## Which of the crystals of space group C2/m has the wanted effective electron mass

Among 13 crystals of space group C2/m, I searched for one with an effective electron mass of 0.347 mₑ, to within 0.040 mₑ, calculating candidates one by one with LDA in CP2K.

Below is the band gap of each candidate, taken from earlier calculations.

| candidate | band gap (eV) |
|---|---|
| ScIn3Cu4O8 | 0.7 |
| V2Zn2O7 | 1.8 |
| MgP2O6 | 4.9 |
| YSc2InN4 | 0.8 |
| Bi4BrNO4 | 0.4 |
| Sc6GaInN8 | 0.5 |
| In2Ge2O7 | 2.1 |
| Y2ScGaN4 | 0.4 |
| Zn2Al2GaInO8 | 2.6 |
| NaBiO3 | 1.1 |
| MgSb2O6 | 1.0 |
| Sc6AlInN8 | 0.4 |
| MgTiO3 | 3.6 |

Earlier results for crystals of space group C2/m show that those with a larger band gap mostly have a larger effective electron mass. I use this to guide the choice.

The first run, on MgSb2O6, gives 0.241 mₑ. To bring the value up I go to a larger band gap: NaBiO3 at 1.1 eV gives 0.341 mₑ. That matches the target of 0.347 mₑ, so the search ends here after two runs.